Which of 12 crystals that contain antimony has a shear modulus of 39.1 GPa, within 2.0 GPa? I worked through them one at a time with PBE calculations in VASP. The table below lists the volume per atom of every candidate, as known from earlier calculations.

```
candidate             volume per atom (Å³)
Al2Ga2SbAs2P (Cm)                   24.471
Zr4Co4BiSb3 (P-43m)                 19.175
BiSb7 (R3m)                         32.709
AlGa3Sb4 (P-4m2)                    30.050
TlSbTe2 (R-3m)                      34.787
Ba2YbSbO6 (Fm-3m)                   15.068
Cs2AgSbBr6 (Fm-3m)                  36.715
LaScSb2O6 (R3m)                     18.420
BiSb (rock salt)                    32.712
SrHfSb2Te2 (P4mm)                   28.897
YNiSb (half-Heusler)                21.468
GaInSb2 (P3m1)                      33.257
```

I chose the next candidate using a trend from earlier results: for crystals that contain antimony, a larger volume per atom mostly means a lower shear modulus.

For TlSbTe2, my first candidate, the shear modulus is 18.2 GPa. That is too low. The next candidate has a smaller volume per atom. It is AlGa3Sb4, at 30.050 Å³, and it gives 28.1 GPa. The straight line through the last two points hits the target around a volume per atom of 24.787 Å³. Al2Ga2SbAs2P is closest among the rest, with 24.471 Å³, and gives 38.0 GPa. That matches 39.1 GPa, so this is the crystal I was after, found in three runs.